The aim is to find the pressure that gives ZrHfO4 (Pc) a change in volume per atom of -6.048 %, to within 0.200 %. Runs with PET-OMat-S in UPET 0.3.1 settle the question. Runs are available only at the following settings: 2.5, 5, 7.5 and 10 GPa.

Starting at 2.5 GPa, the calculation gives -1.318 %. A first run at the edge of the range gave too high a value. There is nothing further out to try, so the search moves inward to 7.5 GPa, which yields -4.592 %. The last two runs, joined by a straight line, give an estimate of about 9.7 GPa. The next run therefore goes to 10 GPa, the nearest available setting, giving -5.974 %. That is within the tolerance of the target, so the search ends after three runs in total.